The aim is a density of 8.04 g/cm³ (within 0.20 g/cm³) among 13 crystals that contain oxygen. MACE-MPA-0 calculations in MACE 0.3.16 treat one candidate at a time.

The mean atomic mass of each candidate is already known and listed below.

\begin{tabular}{lrr}
\hline
candidate & structure & mean atomic mass (u) \\
\hline
Y2Si3O9 & P6\_3/mcm & 29.0 \\
Ga2Ge2O7 & Fd-3m & 36.1 \\
K2Zn6O7 & P4\_2/mnm & 38.8 \\
HgPb2TeO6 & Fm-3m & 83.9 \\
MgHgSi2O6 & R3 & 37.7 \\
MgZnO2 & C2/m & 30.4 \\
SrGe2PbO6 & Fm-3m & 53.6 \\
Na3LiNb2Sb2O12 & R3 & 34.9 \\
LiAuIr2O6 & R3 & 68.4 \\
Sr2ZrRuO6 & Pmm2 & 46.4 \\
TlCu7O4 & C2/m & 59.4 \\
LiHf2BiO6 & Fm-3m & 66.9 \\
CsSbO3 & cubic perovskite & 60.5 \\
\hline
\end{tabular}

Among crystals that contain oxygen, a higher mean atomic mass has mostly gone with a higher density in earlier results. The choice of candidates follows this trend.

For Ga2Ge2O7, the first candidate, the calculated density is 6.03 g/cm³. A higher mean atomic mass is needed, and SrGe2PbO6 (53.6 u) is calculated next, returning 7.56 g/cm³. Following a straight line through the last two results points to a mean atomic mass of roughly 59.1 u. The nearest candidate, TlCu7O4 with 59.4 u, gives 6.62 g/cm³. This departure for TlCu7O4 shows that mean atomic mass does not fully determine the outcome. We continue with the remaining candidates. Next is LiAuIr2O6, whose mean atomic mass of 68.4 u is higher. Its result is 10.28 g/cm³. From a straight line through the two latest points, the target lies near a mean atomic mass of 62.9 u. We calculate CsSbO3, at 60.5 u, and obtain 6.84 g/cm³. Next comes LiHf2BiO6, whose mean atomic mass of 66.9 u is closest to the linear estimate of 63.3 u. Its result is 8.06 g/cm³. With this, the crystal sought is found after six runs.